The task is to find, among 13 crystals of space group I-4, a crystal with a band gap of 4.462 eV, within 0.200 eV. The band gap is computed for one candidate after another, using WC in SIESTA.

Earlier calculations provide one number per candidate, the volume per atom. The table shows them.

| candidate | volume per atom (Å³) |
|---|---|
| InTlAg2S4 | 24.778 |
| Zn2SiSnBi4 | 32.799 |
| AlGaAg2S4 | 21.015 |
| MgCdSi2As4 | 23.991 |
| LiGeBO4 | 10.139 |
| BaLiAgGeSe4 | 25.795 |
| Ga2HgS4 | 22.524 |
| Zr2TiGeO8 | 10.588 |
| GeSnSe4 | 29.319 |
| AlGaCu2S4 | 18.526 |
| SiGeO4 | 14.597 |
| MgHgPb2As4 | 30.072 |
| Zr2TiNbO8 | 10.848 |

We can use a trend found in earlier results for crystals of space group I-4. In these crystals, the band gap is mostly smaller where the volume per atom is larger. That guides our choice.

The search begins with Ga2HgS4, which gives 1.713 eV. We are below the target. We therefore move to a smaller volume per atom. The candidate LiGeBO4 has 10.139 Å³ and gives 4.389 eV. The tolerance is met. We have found the crystal after two runs.